The mean nearest-neighbour distance of InB3N4 (P-43m) as a function of biaxial strain in the (001) plane

We searched for the biaxial strain in the (001) plane that brought the mean nearest-neighbour distance of InB3N4 (P-43m) to 1.698 Å, to within 0.001 Å, using PBEsol calculations in VASP. Only a fixed set of settings was available for the simulations: -0.75, 0, +0.75 and +1.5 %.

Starting at 0 %, the calculation returned 1.705 Å. With the current value too high, the search drew on a basic fact: stretching a crystal usually moves its atoms apart. Following it, the next run was made at -0.75 % and gave 1.698 Å. That settled it. The result lay within the tolerance, and two runs had been enough.